At which biaxial strain in the (10-10) plane does SiC (wurtzite) attain a mean nearest-neighbour distance of 1.8790 Å, to within 0.0008 Å? This was determined from PBEsol calculations performed with VASP 6.6.1. Calculations are available only at the following settings: -1, -0.5, 0, +0.5 and +1 %.

We began at 0 %, which yields 1.8843 Å. It is known that stretching a crystal usually moves its atoms apart. As the value so far was too high, the search moved to −0.5 %, where the result was 1.8787 Å. This agrees with the target of 1.8790 Å within the tolerance, and the search ends after two runs.